**Search over pressure for a target volume per atom in ScInCdO4 (R3m)**

The target is a volume per atom of 13.3 Å³ for ScInCdO4 (R3m), within 0.1 Å³. To find the pressure that gives it, runs with PBE in CP2K were made. Only the following settings are available for the runs: 0, 3, 6 and 12 GPa.

Starting at 0 GPa, the calculation yields 14.3 Å³. Because pressure lowers the volume per atom, a value that is too high calls for a move toward 3 GPa. The run there gives 14.0 Å³. A straight line through the last two runs reaches the target at about 10.0 GPa. The nearest available setting is 12 GPa, which gives 13.2 Å³. That is close enough to 13.3 Å³, so the search stops after three runs.

All runs described above are listed below in the order in which they were made.

\begin{tabular}{lr}
\hline
pressure (GPa) & volume per atom (Å³) \\
\hline
0 & 14.3 \\
3 & 14.0 \\
12 & 13.2 \\
\hline
\end{tabular}